### Screening crystals that contain selenium for a target bulk modulus

The goal is to find, among 11 crystals that contain selenium, a crystal with a bulk modulus of 43.2 GPa. A deviation of 1.0 GPa is accepted. The bulk modulus of each candidate is computed separately with PBE+D3(BJ) in VASP. The volume per atom of each candidate is known from earlier calculations. The values are listed below.

| candidate | structure | volume per atom (Å³) |
|---|---|---|
| Sn3SeS5 | P3m1 | 23.0 |
| GaIn3Se4 | P3m1 | 28.2 |
| HfPtSe3S | Pm | 21.4 |
| Sb2TeSeS | Pm | 27.3 |
| MoSeS | R3m | 18.3 |
| RuSe2 | Pnnm | 18.1 |
| BiAsTeSe2 | R3m | 26.6 |
| GaSe | P6_3/mmc | 24.5 |
| Al2SeS | P3m1 | 22.9 |
| GeSn3Se4S4 | P3m1 | 23.2 |
| Re2Se3S | P-3m1 | 18.4 |

Earlier results indicate a rule for crystals that contain selenium. Those with a larger volume per atom mostly show a lower bulk modulus. The search relies on this rule. First, GaSe is calculated. The result is 31.1 GPa. This is too low. A crystal with a smaller volume per atom is next: GeSn3Se4S4, with 23.2 Å³. It gives 36.2 GPa. From a linear estimate through the last two points, the target lies at a volume per atom of about 21.4 Å³. HfPtSe3S, at 21.4 Å³, comes closest and returns 33.5 GPa. For HfPtSe3S, the result went the wrong way. The volume per atom alone does not determine the outcome. A smaller volume per atom is called for, as the last value was too low. For Re2Se3S, with a volume per atom of 18.4 Å³, the calculation gives 43.6 GPa. The target is reached with Re2Se3S, at 43.6 GPa. This took four runs.